For Tl2CuPb2O6 (I4/mmm), the aim is a mean nearest-neighbour distance of 2.0825 Å, within 0.0010 Å, and the pressure needed for it is sought through calculations with PET-MAD-S 1.6 in UPET 0.3.1. Runs could be performed at 0, 2.5, 5 and 7.5 GPa and at no other settings.

A first calculation at 0 GPa gives 2.0966 Å. Here the value was too high, and pressure usually brings the atoms closer together. The next setting chosen on that basis was 5 GPa, giving 2.0832 Å. That result is within the tolerance, and no further runs were needed.